My goal was a Poisson's ratio of 0.2998 for Al2In2SbP3 (Amm2), within 0.0005, by adjusting the share of P replaced by As. I did the calculations in UPET at the PET-OMAD-S level. The settings available to me are 0, 33.3, 66.7 and 100 %, and nothing in between.

I began with 33.3 %, which gave 0.2966.

The result fell short of the target. I needed a second point to find the direction, so I tried 0 %. That gave 0.2998.

Close enough to the target, so I stopped here.